### Selection of selenium-doped crystals that contain sulfur with a given substitution energy

The aim is to find, among 11 selenium-doped crystals that contain sulfur, one with a substitution energy of -0.18 eV within 0.03 eV. Candidates are calculated one after the other with rVV10 in the unnamed code.

Values of the distance to the site's neighbours for all candidates were available from earlier calculations and are collected below.

| candidate | crystal structure | defect | mean distance to neighbours (Å) |
|---|---|---|---|
| InSbS | C2/m | Se-doped, cell of 36 atoms | 2.736 |
| Sn2Sb2Te4S | P-3m1 | Se-doped, cell of 36 atoms | 3.121 |
| NbSn2S6 | P-3m1 | Se-doped, cell of 36 atoms | 2.705 |
| TaS2 | R3m | Se-doped, cell of 24 atoms | 2.652 |
| WMo3Te4S4 | P3m1 | Se-doped, cell of 48 atoms | 2.601 |
| Mo4Te5S3 | Cm | Se-doped, cell of 24 atoms | 2.591 |
| Zn2In2S5 | R3m | Se-doped, cell of 36 atoms | 2.379 |
| TiS2 | CdI2 type | Se-doped, cell of 27 atoms | 2.590 |
| InSbTe2S | R3m | Se-doped, cell of 35 atoms | 2.846 |
| NbS2 | P6_3/mmc | Se-doped, cell of 24 atoms | 2.655 |
| SiS2 | CdI2 type | Se-doped, cell of 54 atoms | 2.461 |

Since earlier results for selenium-doped crystals that contain sulfur mostly pair a larger distance to the site's neighbours with a lower substitution energy, the candidates are chosen accordingly.

A first calculation for Se-doped Zn2In2S5 gives 0.51 eV. The value is too high, so we turn to Se-doped InSbTe2S, whose distance to the site's neighbours is larger at 2.846 Å. Its result is -0.18 eV. The crystal matches the target value -0.18 eV within the tolerance, which ends the search.